The pressure required for Lu (hcp) to have a lattice parameter c of 5.23 Å, within a tolerance of 0.01 Å, is found through a series of PBE calculations in VASP 6.6.1. Calculations are available only at the settings 0, 2, 4 and 8 GPa.

The search begins at 4 GPa, where the result is 5.32 Å. Physical reasoning fixes the next step. The present value is too high, and pressure usually shortens the lattice parameters, so the search continues with 8 GPa, giving 5.22 Å. The result therefore matches the target of 5.23 Å within the tolerance, and no further runs are needed. Interpolation between the runs places a value of exactly 5.23 Å at about 7.60 GPa.